The search looks among 10 crystals of space group Pmm2 for one with a minimum direct gap of 2.23 eV ± 0.05 eV. Candidates are calculated one by one with PBEsol in GPAW.

Values of volume per atom from earlier calculations are available for all candidates and are shown in the following table.

| candidate | volume per atom (Å³) |
|---|---|
| CaMgAsI | 35.78 |
| Al4BiSbP2 | 25.03 |
| GaAl3As4 | 22.98 |
| KTi2AlO6 | 13.35 |
| Zn4TeSe3 | 23.64 |
| Ba3Sn4PbO12 | 13.88 |
| ScAlAsP | 24.09 |
| MgCdSeS | 25.23 |
| HfTi2GeO8 | 11.91 |
| Ba2TaBiO6 | 17.43 |

The search draws on a trend seen earlier for crystals of space group Pmm2: a larger volume per atom mostly comes with a smaller minimum direct gap. We start with GaAl3As4: 1.35 eV. To bring the value up, Ba2TaBiO6 is chosen for its smaller volume per atom of 17.43 Å³. It yields 2.22 eV. This crystal fits the requirement within the tolerance, which completes the search after two runs.